Target: volume per atom of AlGaIn2Sb2As2 (Cm) equal to 28.89 Å³, tolerance 0.02 Å³. Variable: strain along [001] under uniaxial stress. Method: r2SCAN. Program: VASP. Runs are available only at the following settings: -1.6, -0.8, 0, +0.8 and +1.6 %.

The initial calculation at +0.8 % yields 28.78 Å³. As stretching a crystal usually gives it more volume, a value that is too low indicates on which side to continue. The next run uses +1.6 % and yields 28.90 Å³. This is within the tolerance, and the search ends. Interpolating between the calculated points, 28.89 Å³ corresponds to a setting of about +1.533 %.